Search over strain along [111] under uniaxial stress for a given mean nearest-neighbour distance of Sn (diamond)

The question is at which strain along [111] under uniaxial stress the mean nearest-neighbour distance of Sn (diamond) comes to 2.864 Å, within 0.001 Å. The runs use PBEsol in CP2K 2026.2. Runs are possible only at -1.5, 0, +1.5 and +3 %.

The first run, at 0 %, gives 2.882 Å. The value so far is too high. Since stretching a crystal usually moves its atoms apart, the next setting is −1.5 %. It gives 2.864 Å. The result is close enough to the target. No further run is needed.